### The biaxial strain in its plane at which SiGe2P3 (single layer) reaches a target band gap

We ask at which biaxial strain in its plane the band gap of SiGe2P3 (single layer) reaches 1.188 eV, within 0.030 eV. We answer this with PBE calculations in VASP. Calculations are available only at 0, +1.5, +3 and +4.5 %.

We begin with +3 %, which gives 1.380 eV. This value is too high. One run does not show the direction, so we try +4.5 %. It gives 1.193 eV. It matches 1.188 eV within the tolerance. The search ends after two runs.